Task: find the pressure at which GeBiSb3S7 (P3m1) has a minimum direct gap of 0.438 eV (tolerance 0.010 eV). Calculations are run with r2SCAN+rVV10 in the unnamed plane-wave code. Calculations can be carried out at 0, 0.5, 1 and 2 GPa and at no other settings.

A first run at 0 GPa gives 0.649 eV.
The first run was made at an end of the available range and gave a value that was too high, so only settings on one side remain. 0.5 GPa was run next and gave 0.587 eV.
The linear estimate is about 1.70 GPa. Nearest setting: 2 GPa. Result: 0.434 eV.
This falls within the tolerance, so no further settings were tried.